## The biaxial strain in the (001) plane at which HfSnO4 (Cmmm) reaches a target minimum direct gap

The question here is which biaxial strain in the (001) plane gives HfSnO4 (Cmmm) a minimum direct gap of 2.95 eV, within 0.01 eV. We calculate the minimum direct gap with r2SCAN, using VASP. Before these calculations, we relax the crystal structures with PBEsol. Our runs are limited to the settings 0, +1, +2 and +3 %.

We begin with a run at 0 %, which gives 3.04 eV. I start at one end of the range, and the result is too high. This leaves settings on one side only. With +2 %, the value becomes 2.86 eV. A linear estimate from the last two points puts the target at about +1.0 %. The closest setting available is +1 %, and it yields 2.95 eV. This lies within the tolerance of the target, so the search ends after three runs.